Here is the question. At which strain along [0001] under uniaxial stress does the uniaxial stress of Al4Pt3Ir (R3) reach -4.02 GPa, within 0.40 GPa? We answer it with r2SCAN+rVV10 calculations in the unnamed code. The catch is that runs exist for -2, -1, +1 and +2 % and for nothing in between.

The search begins at +1 %, which gives 2.01 GPa. Right now we are too high. From physics, more stretching needs more tensile stress. So the next run should use -1 %. That run gives -2.09 GPa. The last two runs define a straight line. That line reaches the target around -1.9 %. So we go to -2 %, which gives -4.25 GPa. That is close enough to the target. The search took three runs.